For Ga4TeSeS2 (P3m1), the biaxial strain in the (0001) plane is sought at which the density equals 4.403 g/cm³ to within 0.004 g/cm³. The runs use rVV10 in VASP 6.6.1. Calculations can be done at 0, +0.5, +1 and +1.5 % and at no other setting.

The search begins at 0 %, with a result of 4.481 g/cm³.

It is known that stretching a crystal usually lowers its density. With the current value too high, the search continues at +1 %, which yields 4.428 g/cm³.

The last two runs, joined by a straight line, point to about +1.47 %. At +1.5 %, the nearest setting available, the result is 4.401 g/cm³.

The result lies close enough to 4.403 g/cm³, so the search stops after three runs.